Which biaxial strain in the (001) plane gives Mg3ZnO4 (Cmmm) a band gap of 2.9 eV, to within 0.1 eV? We find out by calculating with AM05 in SIESTA. Here the calculations cover -1.2, 0, +1.2 and +2.4 % and no other settings.

We start at 0 % and get 3.3 eV. We need a lower value but can't tell the direction from one run, so we check -1.2 %. It gives 3.4 eV. Wrong direction. We go to the other side, to +2.4 %, and get 2.9 eV. We are within the tolerance now, so we can stop. In total it takes three runs.